### Band gap across crystals with the zinc-blende structure: finding a suitable candidate

This search covers 9 crystals with the zinc-blende structure. The goal is a band gap of 4.13 eV within 0.10 eV, and candidates are calculated one after another using HLE16 in VASP 6.6.1. The structures used here were first relaxed with r2SCAN. The tabulated values were then calculated on those fixed structures. The table below gives the known mean atomic mass of each candidate.

| candidate | mean atomic mass (u) |
|---|---|
| BeS | 20.5 |
| BeTe | 68.3 |
| BeO | 12.5 |
| ZnTe | 96.5 |
| SiGe | 50.4 |
| BeSe | 44.0 |
| GaP | 50.3 |
| ZnSe | 72.2 |
| GaSb | 95.7 |

In earlier results for crystals with the zinc-blende structure, candidates with a higher mean atomic mass mostly showed a smaller band gap. That trend guides the selection here.

1. The first candidate is ZnSe, and its band gap comes out at 2.62 eV.
2. The result falls short, so we pick SiGe, with a lower mean atomic mass of 50.4 u. Its result is 1.33 eV.
3. The result for SiGe moved away from the target, against the rule of thumb, so mean atomic mass is not all that counts. The search continues. To bring the value up toward the target, we try a lower mean atomic mass. BeS, at 20.5 u, gives 4.62 eV.
4. Too high. We move to a crystal with a higher mean atomic mass, namely BeSe (44.0 u), which gives 4.10 eV.

This crystal falls within the tolerance of the target, so the search ends with it.